Goal: find one of 13 crystals that contain magnesium with a maximum zone-centre phonon frequency without LO shift of 521 cm⁻¹, within 10 cm⁻¹. Candidates are calculated one by one with PET-OMat-S in UPET. Candidates and their known mean atomic mass:

```
candidate   structure  mean atomic mass (u)
MgCuO2           R-3m                  30.0
MgHg3S4            Pm                  94.3
Mg2ZnCdO4        P3m1                  36.3
MgCd            Fd-3m                  68.4
MgZn5P4         P-42m                  47.5
Mg2ZrHfS6          R3                  51.1
Mg4Te2SeS        P3m1                  57.9
YMgGe        P6_3/mmc                  61.9
MgHfAg2Se4      P-3m1                  91.8
MgCr4Ga        P4/nmm                  50.3
MgSc4MnSe8      F-43m                  63.6
CeMg        CsCl type                  82.2
Mg2ZnN2         P-3m1                  28.4
```

The choice follows a trend seen in earlier results for crystals that contain magnesium. When the mean atomic mass is higher, the maximum zone-centre phonon frequency without LO shift is mostly lower.

Candidate 1 is Mg4Te2SeS, with a result of 350 cm⁻¹. This is too low. So a crystal with a lower mean atomic mass is next: Mg2ZnN2, with 28.4 u. It gives 516 cm⁻¹. The search is complete. This is the crystal it was looking for.